For ZrO2 (P4_2/nmc), the density should come to 6.01 g/cm³, within 0.01 g/cm³. Calculations with LAK in VASP determine the biaxial strain in the (001) plane needed. Calculations are available only at the following settings: -2.4, -1.6, -0.8 and 0 %.

We start at 0 % and obtain 5.84 g/cm³.

The value so far is too low. Since stretching a crystal usually lowers its density, the next run moves to -1.6 %, which gives 5.98 g/cm³.

The direction was right, the step too small. A run at -2.4 %, further on, gives 6.05 g/cm³.

The search ends without a match. Settings -2.4 % and -1.6 % are neighbours, and their results enclose the target of 6.01 g/cm³, yet both miss the tolerance. Closest is -1.6 % at 5.98 g/cm³. Linear interpolation places the target near -1.94 %.